Which of 13 crystals that contain chlorine has a band gap of 1.5 eV, to within 0.2 eV? I answer it with PBEsol in VASP, one candidate after another.

The formation energy of each candidate is known from earlier calculations and appears in the table below.

```
candidate   structure  formation energy (eV/atom)
InTlBrCl         P4mm                     -0.8210
K2AgSbCl6       Fm-3m                     -1.2501
LuCl3          P6_3/m                     -2.2308
Rb4NCl           C2/m                     -0.3211
Ba2BrClF2      P2_1/m                     -3.2817
Cu4BrCl3        P-43m                     -0.3944
Cs4I3Cl         Im-3m                     -1.7478
Cs2SrSnCl6     P4/mmm                     -1.8977
Cs2LiLuCl6      Fm-3m                     -2.1751
CdCuCl4           I-4                     -0.7569
CsLi2Cl3         Cmcm                     -1.9077
Li2BrCl          P3m1                     -1.7547
LiAg2BrCl2       P3m1                     -0.8478
```

I let earlier results for crystals that contain chlorine guide the choice. In those, the band gap is mostly smaller where the formation energy is higher.

I start with Cs4I3Cl, which gives 3.9 eV. That is too high, so I take a crystal with a higher formation energy next: CdCuCl4, whose formation energy is -0.7569 eV/atom. It gives 0.5 eV. A straight line through the last two results puts the target at a formation energy of about -1.0483 eV/atom. Of the crystals left, LiAg2BrCl2 comes nearest (-0.8478 eV/atom), and it gives 1.6 eV. That is within the tolerance, so this is the crystal the search was for.